Adjustment of the biaxial strain in the (0001) plane for a chosen mean nearest-neighbour distance of BiSbTe2S (R3m)

This section determines the biaxial strain in the (0001) plane at which BiSbTe2S (R3m) has a mean nearest-neighbour distance of 2.9169 Å, to within 0.0020 Å, using PET-MAD-S 1.6+D3(BJ) calculations in UPET 0.3.1. Only a fixed set of settings could be run, namely -2, -1, 0, +1 and +2 %.

A first run at -1 % resulted in 2.9110 Å. It is known that stretching a crystal usually moves its atoms apart. Because the current value was too low, this pointed to +1 % as the next setting, and the run there gave 2.9303 Å.

A straight line through the last two runs reaches the target at about -0.4 %. The nearest available setting is 0 %, and it gave 2.9202 Å. The search ended without a match. The target of 2.9169 Å falls between the results for the neighbouring settings -1 % and 0 %, but both lie outside the tolerance. I report 0 % as the closest, at 2.9202 Å, and linear interpolation places the target near -0.4 %.